Goal: find which of 11 crystals of space group P6_3mc comes to a density of 15.49 g/cm³, within 0.40 g/cm³. I ran PET-OMat-S in UPET, one candidate after another.

This table gives the mean atomic mass of each candidate, known before the search.

| candidate | mean atomic mass (u) |
|---|---|
| TaNbCN | 75.0 |
| OsBC | 71.0 |
| ZrTiC2 | 40.8 |
| ZnCdTe2 | 108.2 |
| LuScOs4 | 163.5 |
| ZrTaAlC | 77.8 |
| Ge3Pb | 106.3 |
| GePb2C | 124.8 |
| Si4GeC3 | 27.6 |
| ScGaAu | 103.9 |
| GaAl3N4 | 25.8 |

The choice follows a trend seen earlier among crystals of space group P6_3mc, where a higher mean atomic mass mostly goes with a higher density.

First candidate: ZnCdTe2, with 5.46 g/cm³. Below the target, so I went to a higher mean atomic mass. LuScOs4 (163.5 u) gives 15.75 g/cm³. This is the crystal I was looking for, so the search ends here.